# Screening crystals of four elements by elastic constant C12

To find an elastic constant C12 of 75.66 GPa, within 4.00 GPa, among 12 crystals of four elements, we evaluate the candidates one at a time with PET-MAD-S 1.6 in UPET 0.3.1.

The following table reports the volume per atom of each candidate as known from earlier calculations.

```json
[
  {"candidate": "Ti4InSbC2", "structure": "P-6m2", "volume per atom (Å³)": 14.95},
  {"candidate": "TiAlMo2C2", "structure": "P6_3/mmc", "volume per atom (Å³)": 12.21},
  {"candidate": "TaW2CN2", "structure": "P-6m2", "volume per atom (Å³)": 10.49},
  {"candidate": "CdHg2Te2Se", "structure": "P3m1", "volume per atom (Å³)": 33.47},
  {"candidate": "AlGaInN3", "structure": "I4mm", "volume per atom (Å³)": 10.88},
  {"candidate": "Nb2VCN2", "structure": "P3m1", "volume per atom (Å³)": 10.36},
  {"candidate": "Ba2Hf2P3F3", "structure": "P-6m2", "volume per atom (Å³)": 23.30},
  {"candidate": "TiAgIrRu", "structure": "P3m1", "volume per atom (Å³)": 15.15},
  {"candidate": "Ge2Sn2Se3S", "structure": "R-3m", "volume per atom (Å³)": 24.16},
  {"candidate": "AlCuSeS", "structure": "R3m", "volume per atom (Å³)": 20.07},
  {"candidate": "Ba2ZrPbO6", "structure": "P4/mmm", "volume per atom (Å³)": 15.35},
  {"candidate": "Ba2LaTaO6", "structure": "Fm-3m", "volume per atom (Å³)": 16.36}
]
```

Earlier results indicate that, within crystals of four elements, the elastic constant C12 is mostly lower where the volume per atom is larger. This trend guides the selection.

A calculation for Nb2VCN2, the first candidate, yields 133.83 GPa.

Too high, so we pick a crystal with a larger volume per atom. The choice is AlCuSeS, at 20.07 Å³, which gives 58.90 GPa.

A straight line through the last two results puts the target at a volume per atom of about 17.90 Å³. Of the candidates left, Ba2LaTaO6 comes nearest with 16.36 Å³, and it gives 57.17 GPa.

For Ba2LaTaO6, the value moves the wrong way despite its volume per atom, which shows the limits of the rule of thumb. The search continues. To raise the result, the next candidate is Ti4InSbC2, whose volume per atom of 14.95 Å³ is smaller. It gives 76.54 GPa.

The search therefore ends with this crystal, after four runs.